Using PBEsol in Quantum ESPRESSO, we calculate the maximum zone-centre phonon frequency without LO shift of 10 crystals that contain caesium one at a time until one lies within 30.00 cm⁻¹ of 383.00 cm⁻¹. The table below lists the mean nearest-neighbour distance of each candidate from earlier calculations.

| candidate | mean nearest-neighbour distance (Å) |
|---|---|
| Cs2PtC2 (P-3m1) | 2.21 |
| Cs2HgSe2 (Pbam) | 2.92 |
| CsO (P-62m) | 2.18 |
| CsAu2Br3 (Cmcm) | 2.79 |
| Cs2SnCl6 (Fm-3m) | 2.72 |
| CsBr (rock salt) | 3.59 |
| Cs2RbInF6 (Fm-3m) | 2.39 |
| Cs2BrCl (P4/mmm) | 3.60 |
| CsCaF3 (cubic perovskite) | 2.43 |
| CsCdF3 (cubic perovskite) | 2.42 |

For crystals that contain caesium, earlier results link a larger mean nearest-neighbour distance to a lower maximum zone-centre phonon frequency without LO shift in most cases. The choice of candidates follows this rule.

First we calculate Cs2HgSe2: the maximum zone-centre phonon frequency without LO shift is 256.91 cm⁻¹. The value is too low. CsAu2Br3, with a smaller mean nearest-neighbour distance of 2.79 Å, comes next and gives 200.61 cm⁻¹. The result for CsAu2Br3 moved away from the target, against the rule of thumb. The mean nearest-neighbour distance is therefore not all that counts, and the search goes on. We need a higher value and therefore a smaller mean nearest-neighbour distance. The next candidate, Cs2SnCl6 (2.72 Å), yields 293.84 cm⁻¹. Since the value is below the target, the next choice is CsCaF3, whose mean nearest-neighbour distance is smaller at 2.43 Å. The result is 362.36 cm⁻¹. The search ends with this crystal, which meets the target after four runs.